## Among crystals of space group I4mm, a crystal with the wanted minimum direct gap

We search 8 crystals of space group I4mm for a minimum direct gap of 4.0 eV, within 0.1 eV, and calculate the minimum direct gap for one candidate at a time with PBE0 in VASP 6.6.1. Before these calculations, we relax the crystal structures with PBE.

For every candidate, the mean atomic mass is already known. The table shows these values.

| candidate | mean atomic mass (u) |
|---|---|
| SrTi2PbO6 | 49 |
| MgTi2PbO6 | 42 |
| YAlInN3 | 45 |
| BaTi2PbO6 | 54 |
| CaTi2PbO6 | 44 |
| Ti2GePbO6 | 47 |
| TiSnPb2O6 | 68 |
| TaSbO5 | 55 |

Earlier results for crystals of space group I4mm show that those with a higher mean atomic mass mostly have a smaller minimum direct gap. I use this to guide the choice. We begin the search with MgTi2PbO6. Its minimum direct gap comes out as 5.2 eV. This is above the target, so we pick a crystal with a higher mean atomic mass next: TaSbO5, with a mean atomic mass of 55 u. It gives 4.4 eV. Since the last value is too high, the next candidate is TiSnPb2O6, with a higher mean atomic mass of 68 u. We obtain 4.0 eV. That is close enough to 4.0 eV, and the search ends with this crystal.